A crystal with a set electron affinity among films with (001) faces

The task is to find a crystal with an electron affinity of 4.7 eV, within 0.1 eV, among 12 films with (001) faces. Calculations run one by one with PBE in VASP 6.6.1. The following table gives the band gap of each candidate. All values come from earlier calculations.

```
candidate,crystal structure,film,band gap (eV)
KClO4(001),Pnma,3.7 Å,5.4
PbSe(001),rock salt,9.3 Å,0.8
ZnO(001),rock salt,13.0 Å,0.7
Ba2TiO4(001),I4/mmm,6.7 Å,1.9
FeSiO3(001),C2/c,9.9 Å,0.2
PbF2(001),Pnma,11.7 Å,4.4
SiO2(001),P4_2/mnm,6.7 Å,2.3
NbInO4(001),P2/c,5.2 Å,2.5
TiO2(001),Pnma,9.0 Å,2.5
Na3AsS4(001),P-42_1c,10.8 Å,1.8
CsAgCl2(001),Cmcm,11.6 Å,2.7
YTaO4(001),P2_1,10.8 Å,2.4
```

Known trend for films with (001) faces: as band gap rises, electron affinity mostly falls. The choice of candidates follows this. The search starts with CsAgCl2(001), which gives 2.8 eV. The result is below the target. PbSe(001) has a smaller band gap (0.8 eV) and is tried next. It gives 3.7 eV. That is too low. Next comes a crystal with a smaller band gap: FeSiO3(001), at 0.2 eV. It gives 4.7 eV. This is the crystal that was looked for. The search ends here.